Of 13 crystals of four elements, one was sought with a density of 5.263 g/cm³, within 0.200 g/cm³. The density was calculated candidate by candidate, using PBE in VASP 6.6.1.

Before the runs, the mean atomic mass of all candidates was available, as follows.

| candidate | structure | mean atomic mass (u) |
|---|---|---|
| Ca2ZrTiO6 | Fm-3m | 31.52 |
| NbAg2AuO4 | P-6m2 | 71.20 |
| ZrTi2GeO8 | P2 | 32.30 |
| La2YScO6 | Pm | 50.77 |
| Ti2TaNbSi8 | Pmm2 | 49.52 |
| Si5Ge3Sn3C5 | R3m | 48.41 |
| ZnGaTlO4 | R3m | 57.64 |
| NiCuAg4Sn2 | Pmm2 | 98.89 |
| NaNb2FeO6 | P4/mmm | 36.06 |
| Ba2Mn2BiSb3 | I4mm | 119.85 |
| MnFeNi3Pt3 | P-4m2 | 109.01 |
| KNaGeAs2 | Ima2 | 56.91 |
| Zr2HfTiO8 | Cm | 44.73 |

Previous results for crystals of four elements had shown that the density was mostly higher where the mean atomic mass was higher. This was used to pick candidates.

The first crystal calculated was Ca2ZrTiO6, with a result of 4.059 g/cm³. Too low, so a crystal with a higher mean atomic mass was taken next: Zr2HfTiO8 (mean atomic mass 44.73 u). It gave 5.397 g/cm³. Its result lay within the tolerance, so this was the crystal looked for. The search ended after two runs.